## Matching a target density within crystals of three elements

We search 11 crystals of three elements for a density of 13.90 g/cm³ within 0.20 g/cm³, computing one candidate at a time with EAM in LAMMPS. The table below lists the mean atomic mass of every candidate, which is already known.

```
candidate  structure  mean atomic mass (u)
FeNi3Pd2        P4mm                    74
Fe8Ni3Pt       P-3m1                    68
FePd2Pt         Pmmm                   116
Ni9PdPt2        Cmmm                    85
CoCuPt2         Pmmm                   128
Fe2Ni2Mo        C2/m                    65
NiPdPt          P3m1                   120
Co2CuPt           Cm                    94
Fe5Ni4Pt3         Pm                    92
TiNiCu6         Pmm2                    61
FeCo4Ni         P3m1                    58
```

For crystals of three elements, previous calculations show that mean atomic mass and density mostly rise together. A higher mean atomic mass thus points to a higher density, and we choose accordingly.

First you compute Ni9PdPt2 and get 12.21 g/cm³. Since the value falls short of the target, Co2CuPt comes next, with a higher mean atomic mass of 94 u. It gives 13.16 g/cm³. Too low, so you choose NiPdPt, whose mean atomic mass is higher at 120 u. The calculation gives 14.69 g/cm³. Too high, so you choose FePd2Pt, whose mean atomic mass is lower at 116 u. The calculation gives 13.91 g/cm³. That matches the target of 13.90 g/cm³, and the search ends after four runs.